We search 9 crystals that contain selenium for a minimum direct gap of 1.064 eV. The tolerance is 0.040 eV. Candidates are calculated one at a time with optB86b-vdW in VASP. The following table lists the volume per atom of the candidates. All values come from earlier calculations.

| candidate | volume per atom (Å³) |
|---|---|
| Al2TeSe (R3m) | 28.07 |
| MoSe2 (P6_3/mmc) | 20.51 |
| BaSe3 (P-42_1m) | 27.76 |
| Mo2Se3S (P3m1) | 19.79 |
| Hf3Se2S4 (P-3m1) | 22.96 |
| Pb4TeSe3 (Pm-3m) | 30.54 |
| CdSe (wurtzite) | 29.02 |
| SiSeS (P3m1) | 19.92 |
| CdSe (zinc blende) | 29.07 |

Among crystals that contain selenium, a larger volume per atom mostly goes with a smaller minimum direct gap. Earlier results show this. It guides which candidate to try next.

First candidate: CdSe (zinc blende), with a minimum direct gap of 0.431 eV. The last result is too low. So the next candidate has a smaller volume per atom: Hf3Se2S4, at 22.96 Å³. It gives 1.319 eV. The last result is too high. So the next candidate has a larger volume per atom: BaSe3, at 27.76 Å³. It gives 1.070 eV. That crystal meets the target of 1.064 eV. The search ends after three runs.